Question: at which biaxial strain in the (0001) plane does the band gap of BaTiO3 (R3m) come to 4.483 eV, within 0.010 eV? I answer it with PBEsol0 calculations in VASP 6.6.1. Before computing the values, I relaxed the structures with PBEsol. Only 0, +1.5, +3 and +4.5 % can be computed, so I stay with those.

I start at +1.5 %. It gives 4.587 eV. Too high, direction unknown. I try 0 % and get 4.478 eV. That is within the tolerance, so I stop here. By interpolation, I estimate 4.483 eV at about +0.07 %.